The goal here is to find the biaxial strain in the (110) plane at which Ba2ZrTiO6 (P4/mmm) has a minimum direct gap of 2.321 eV, within 0.010 eV. We answer this with WC, using SIESTA. The crystal structures were relaxed beforehand with PBE, a different method from the one used for these calculations. You may choose only among -3, -1.5, 0, +1.5 and +3 %, since no other settings can be run.

As a starting point, we take 0 %. The result is 2.217 eV. That is too low. To find out which way to move, a second run at -1.5 % is needed. It gives 2.268 eV. If we draw a straight line through the last two results, it meets the target at roughly -3.1 %. We use the closest setting, -3 %, and obtain 2.319 eV. This is within the tolerance, so the search ends after three runs.

The table below lists all the runs described above, in the order in which they were carried out.

| strain (%) | minimum direct gap (eV) |
|---|---|
| 0 | 2.217 |
| -1.5 | 2.268 |
| -3 | 2.319 |